This part concerns MgZnO2 (P3m1). Using rigid-ion Morse calculations in LAMMPS, I search for the biaxial strain in the (0001) plane at which its mean nearest-neighbour distance is 1.9662 Å, give or take 0.0008 Å. My runs are restricted to -1.5, -0.75, 0, +0.75 and +1.5 %.

My first calculation was at 0 %. The result is 1.9700 Å. The value so far was too high. Since stretching a crystal usually moves its atoms apart, I moved to -1.5 %, on the side this points to, and obtained 1.9622 Å. From a straight line through the two most recent points, the target should be near -0.73 %. Running at -0.75 %, the closest available setting, gives 1.9662 Å. This result lies within the tolerance, and I ended the search at this point.

The runs described in this report are summarised below in the order they were made.

```
strain (%)  mean nearest-neighbour distance (Å)
0                                        1.9700
-1.5                                     1.9622
-0.75                                    1.9662
```